### Screening of crystals that contain indium for a target minimum direct gap

Which of 16 crystals that contain indium has a minimum direct gap of 0.4 eV, within 0.1 eV? Candidates are calculated one after another with TPSS, run in VASP 6.6.1. The geometries used here come from an earlier relaxation with PBEsol. The mean atomic mass of each candidate is already known and is listed below.

\begin{tabular}{lrr}
\hline
candidate & structure & mean atomic mass (u) \\
\hline
InAlSb2 & Pmc2\_1 & 96 \\
AlGa2In3P6 & P3m1 & 58 \\
GaIn2AsP2 & Imm2 & 73 \\
NbInO4 & P2/c & 45 \\
Al4In4Sb5As3 & Pmm2 & 88 \\
Al3In2P5 & R3m & 47 \\
Al3InO6 & R3 & 29 \\
AlGa2InP4 & I-42m & 51 \\
AlGa2InS6 & Cm & 47 \\
Ga2InP3 & P3m1 & 58 \\
In4BrCl3 & P4/mmm & 81 \\
ScInN2 & R-3m & 47 \\
Al3Ga2InAs6 & Pm & 65 \\
InCuO2 & P6\_3/mmc & 53 \\
InCd2AgS4 & Pmn2\_1 & 72 \\
Sc4GaInN6 & Cm & 37 \\
\hline
\end{tabular}

Previous results for crystals that contain indium indicate that a higher mean atomic mass mostly comes with a smaller minimum direct gap. Candidates were chosen with this in mind.

The search starts with Al3Ga2InAs6, for which a minimum direct gap of 1.2 eV is obtained. Too high. Next comes In4BrCl3, whose mean atomic mass is higher (81 u). Result: 0.8 eV. The result is too high, so a crystal with a higher mean atomic mass is taken next: Al4In4Sb5As3, with 88 u. It gives 0.4 eV. The crystal sought has been found.